Search among crystals of space group Amm2 that contain oxygen for a given shear modulus

A shear modulus of 25.70 GPa, within 2.00 GPa, is the target for a search among 9 crystals of space group Amm2 that contain oxygen. The calculations use PBEsol in the unnamed code, one candidate after another. Each candidate's formation energy, as found in earlier calculations, appears in the table below.

| candidate | formation energy (eV/atom) |
|---|---|
| Sr2NbBiO6 | −2.4244 |
| YBi3Se2O4 | −1.5498 |
| Zn3CdO4 | −1.3023 |
| ScNbPb2O6 | −2.3502 |
| Al4SiSnO10 | −2.7021 |
| ScVPb2O6 | −2.2321 |
| WMoO6 | −2.0885 |
| Ba2ZrGeO6 | −2.8207 |
| ScTaPb2O6 | −2.4088 |

Earlier results for crystals of space group Amm2 that contain oxygen show that those with a higher formation energy mostly have a lower shear modulus. This guides the choice among the candidates. The search starts with WMoO6, which gives 61.47 GPa. This is too high, so the next candidate has a higher formation energy: Zn3CdO4, at −1.3023 eV/atom. It gives 26.98 GPa. Its result meets the target of 25.70 GPa within the tolerance, and the search among the crystals ends.